## Determination of the biaxial strain in the (001) plane at which Mg2Zn2TeSeS2 (P1) attains a specified band gap

Calculations with PBE in VASP are used to establish the biaxial strain in the (001) plane that gives Mg2Zn2TeSeS2 (P1) a band gap of 1.553 eV, to within 0.020 eV. Runs are limited to the following settings: -3, -2, -1 and 0 %.

The initial run is carried out at -3 % and gives 1.761 eV.

The first run was made at an extreme of the available settings, and the value obtained was too high. Only the settings on one side therefore remain, and -1 % is taken next. It gives 1.562 eV.

With this result inside the tolerance, the search is complete after two runs.